### Target density of states near the Fermi level: a search among crystals that contain iron

Goal: find among 12 crystals that contain iron one with a density of states near the Fermi level of 0.529 states/eV per atom within 0.010 states/eV per atom. Candidates are calculated one after another using PBE+U in GPAW. The crystal structures were relaxed beforehand with PBEsol. Candidates and their known mean atomic mass:

| candidate | structure | mean atomic mass (u) |
|---|---|---|
| CdFeSO | R3m | 54.08 |
| Fe2RuBiO6 | R3 | 51.77 |
| Li2FeCuO4 | I-4m2 | 24.66 |
| CaFePb2O4 | Pmmm | 71.79 |
| La2MnFeO6 | R-3 | 48.46 |
| FeO | rock salt | 35.92 |
| Ba2TaFeO6 | P4/mmm | 60.74 |
| NbFePb2O6 | P4/mmm | 65.91 |
| SrFeO3 | cubic perovskite | 38.29 |
| Sr2VFeO6 | P4/mmm | 37.80 |
| FeNi2O3 | P-3m1 | 36.87 |
| LaFeO3 | cubic perovskite | 48.55 |

Earlier results for crystals that contain iron show a trend. Those with a higher mean atomic mass mostly have a lower density of states near the Fermi level. This guides the choice of the next candidate.

1. Starting candidate: Sr2VFeO6, with 0.117 states/eV per atom.
2. The result is below the target. FeO has a lower mean atomic mass (35.92 u) and is tried next. It gives 0.525 states/eV per atom.

The target was 0.529 states/eV per atom. This crystal meets it. No further candidates are needed.